### Adjusting the strain along [001] under uniaxial stress to obtain a chosen volume per atom for In2AsP (I-42d)

To find the strain along [001] under uniaxial stress at which In2AsP (I-42d) has a volume per atom of 26.773 Å³, within 0.006 Å³, a series of PBEsol calculations was run in the unnamed plane-wave code. Runs can be performed at 0, +0.5, +1 and +1.5 %, and at no settings in between.

The search begins at 0 %, with a result of 26.733 Å³. At this point the result is too low. It is known that stretching a crystal usually gives it more volume. This points the search toward +0.5 %, where the value is 26.771 Å³. This meets the target of 26.773 Å³ within the tolerance, so the search stops after two runs.